Using revPBE in the unnamed plane-wave code, we look for the volume per atom at which the pressure of Sn (diamond) equals 4.9 GPa to within 0.4 GPa. For this question the available settings are 33.276, 33.803, 34.788, 37.813, 39.326 and 40.838 Å³. Intermediate values cannot be run.

At 39.326 Å³, the first calculation gives −1.2 GPa.

The result so far is too low, and a smaller volume means a higher pressure. On that basis the search continues with 34.788 Å³, which returns 3.3 GPa.

From the last two runs, a linear estimate gives about 33.17 Å³. At 33.276 Å³, the nearest available setting, the result is 5.7 GPa.

A straight line through the last two runs reaches the target at about 33.78 Å³. The nearest available setting is 33.803 Å³, which gives 4.8 GPa.

This meets the target of 4.9 GPa within the tolerance, so no further runs are needed.